Calculations with UPET 0.3.1 at the PET-OMAD-S level were carried out candidate by candidate to find which of 8 crystals that contain sulfur has a Debye temperature of 573.5 K within 5.0 K.

For each candidate, the table below gives the volume per atom obtained in earlier calculations.

| candidate | structure | volume per atom (Å³) |
|---|---|---|
| MgPb3S4 | R-3m | 23.553 |
| La3SeS2 | Immm | 25.496 |
| LiAgS | Pnma | 17.828 |
| Cu3AgGe2S6 | P1 | 18.784 |
| GaInTeS | Pmn2_1 | 25.282 |
| BeHgS2 | P-4m2 | 19.002 |
| MgZnS2 | P-4m2 | 20.845 |
| Li2S | antifluorite | 15.047 |

Among crystals that contain sulfur, a larger volume per atom has mostly gone with a lower Debye temperature in earlier results, and the choice of candidates is guided by this.

The search starts with La3SeS2, which yields a Debye temperature of 210.7 K.

The value lies below the target, and the next candidate, Li2S, has a smaller volume per atom of 15.047 Å³. It yields 571.0 K.

This matches the target of 573.5 K within the tolerance, so this crystal is the one in question.